W3MoSe8 (Pmm2): setting the transverse strain by strain along [010] under uniaxial stress

The question is which strain along [010] under uniaxial stress brings the transverse strain of W3MoSe8 (Pmm2) to −0.13 %, within 0.02 %. Calculations with PBE+D3(BJ) in VASP answer it. The set of possible settings is limited to -3, -1.5, +1.5 and +3 %.

First setting: −3 %. Result: 0.22 %. The value so far is too high. It is known that a crystal that is stretched in one direction usually shrinks across it. This points to −1.5 %. The run there gave 0.10 %. A straight line through the last two results points to roughly +1.4 %. The next run uses +1.5 %, the nearest setting. It yields −0.07 %. A straight line through the last two runs reaches the target near +2.6 %. The nearest available setting is +3 %. It gives −0.13 %. This meets the target of −0.13 % within the tolerance. The search stops after four runs.

For reference, each run from the steps above is listed here in sequence.

| strain (%) | transverse strain (%) |
|---|---|
| −3 | 0.22 |
| −1.5 | 0.10 |
| 1.5 | −0.07 |
| 3 | −0.13 |